The task is to pick out, from 8 crystals that contain tin, a crystal whose transverse speed of sound is 1.962 km/s within 0.080 km/s. Each candidate is calculated in turn with MACE-MPA-0, using MACE. The table below lists the volume per atom for each candidate, taken from earlier calculations.

| candidate | structure | volume per atom (Å³) |
|---|---|---|
| Zr3GeSn2 | Cm | 21.9 |
| GeSn3O8 | P2/m | 11.8 |
| Rb2SnBr6 | Fm-3m | 37.4 |
| SiSnS4 | Fmm2 | 29.8 |
| Ca6SnPbO2 | Fm-3m | 23.4 |
| TiSiSnO6 | P1 | 16.8 |
| AgAu2Sn3 | P-6m2 | 24.0 |
| NiPd2Sn4 | Cm | 20.3 |

The choice was guided by earlier results for crystals that contain tin, where those with a larger volume per atom mostly had a lower transverse speed of sound. The first candidate was AgAu2Sn3, with a transverse speed of sound of 1.123 km/s. That is too low, so the next candidate has a smaller volume per atom: TiSiSnO6, with 16.8 Å³. It gave 2.115 km/s. Drawing a straight line through the last two results, the target should lie near a volume per atom of 17.9 Å³. The closest remaining candidate is NiPd2Sn4 (20.3 Å³), which gave 1.919 km/s. Since that is close enough to 1.962 km/s, this crystal is the one the search was meant to find, and the search ends after three runs.